We searched 13 crystals of three elements for one with a density of 4.6 g/cm³ (within 0.2 g/cm³). Candidates were calculated one after another with PET-OMat-S in UPET 0.3.1. For each candidate, the mean atomic mass was known beforehand:

```
candidate,structure,mean atomic mass (u)
Nb4C3N,P-6m2,53
ZrNi4As2,P4_2/mnm,68
Mg7CuO8,P2/m,23
YSc6N7,R-3m,33
TiCoGe,P-62m,60
MnFeGe4,I422,67
MnIn2Ni,P4/mmm,86
B5As2N3,Imm2,25
Ge2SnSe3,C2/m,83
Cd3Pt3Sn2,Pm,145
LiAl3Ni12,P4/mmm,50
VFeP,half-Heusler,46
TiTaN2,P-3m1,64
```

The choice followed earlier results for crystals of three elements, in which a higher mean atomic mass was mostly accompanied by a higher density.

1. The search began with LiAl3Ni12. Its density was 7.4 g/cm³.
2. Since the result was too high, we chose Mg7CuO8, with a lower mean atomic mass (23 u). Its result was 3.9 g/cm³.
3. A straight line through the last two results put the target at a mean atomic mass of about 28 u. The nearest remaining candidate was B5As2N3 (25 u), which gave 4.7 g/cm³.

This was the crystal we were looking for, so the search ended after three runs.